# Screening crystals of space group I-4 for a target band gap

The question was which of 8 crystals of space group I-4 had a band gap of 1.12 eV, within 0.06 eV. The band gap was calculated with PBE+D3 in Quantum ESPRESSO 7.5, one candidate at a time. The crystal structures had been relaxed beforehand with PBE.

The values of the mean atomic mass, known in advance for each candidate, are collected below.

```
candidate	mean atomic mass (u)
InPS4	45.7
SiGe5N8	35.9
SnCO4	32.5
Ga2CdSe4	81.1
GeSnO4	42.6
GaInCdSe4	87.5
In2CdSe4	94.0
SnSiO4	35.1
```

Earlier results for crystals of space group I-4 had shown that those with a higher mean atomic mass mostly had a smaller band gap, and this guided the choice.

Starting with SiGe5N8, the calculation gave 2.01 eV. As the value was above the target, Ga2CdSe4 was calculated next, having a higher mean atomic mass, 81.1 u. It gave 1.33 eV. The result exceeded the target, and a candidate with a higher mean atomic mass was chosen, GaInCdSe4 at 87.5 u. This gave 1.10 eV. It was thus the crystal that had been looked for, with a result matching the target of 1.12 eV.